We look for the pressure that brings the mean nearest-neighbour distance of YScAlN3 (Imm2) to 2.1693 Å, within 0.0020 Å, calculating each setting with BLYP in VASP. We can only run the calculations at 0, 4, 8 and 12 GPa.

At 0 GPa, the first result is 2.1812 Å.

Because pressure usually brings the atoms closer together and the current value is too high, the next setting to try is 4 GPa. This yields 2.1681 Å.

The result matches the target within the tolerance, so we stop here.

If exactly 2.1693 Å were needed, interpolation between the runs points to about 3.63 GPa.